## A crystal of specified density of states near the Fermi level from crystals of space group Cmmm that contain nitrogen

Target: a density of states near the Fermi level of 0.291 states/eV per atom within 0.030 states/eV per atom, among 12 crystals of space group Cmmm that contain nitrogen. Each candidate is calculated in turn with PBEsol in Quantum ESPRESSO. The table lists the mean nearest-neighbour distance of each candidate, as obtained in earlier calculations.

| candidate | mean nearest-neighbour distance (Å) |
|---|---|
| V4CN3 | 2.0194 |
| Hf2Mo2CN | 2.1265 |
| Ti4CN | 2.0734 |
| Nb4CN3 | 2.1745 |
| Ta4CN3 | 2.1719 |
| Si4CN3 | 2.0602 |
| Fe2Ni2N | 1.8761 |
| Zr4CN | 2.2644 |
| Hf4CN3 | 2.2548 |
| Zr4CN3 | 2.2847 |
| ZrRu3N4 | 2.1155 |
| Ti2Mo2CN | 2.0591 |

For crystals of space group Cmmm that contain nitrogen, earlier results link a larger mean nearest-neighbour distance mostly to a lower density of states near the Fermi level. The search uses this to choose candidates.

First candidate: Hf2Mo2CN, giving 0.597 states/eV per atom.

The result is too high, so Zr4CN follows, with a larger mean nearest-neighbour distance of 2.2644 Å. It yields 0.633 states/eV per atom.

Contrary to the rule of thumb, the value for Zr4CN departs from the target. Other factors than mean nearest-neighbour distance matter, and the search goes on. To bring the value down, Zr4CN3 with a larger mean nearest-neighbour distance (2.2847 Å) is calculated next: 0.281 states/eV per atom.

With the result inside the tolerance of the target, this crystal is the one sought. The search took three runs.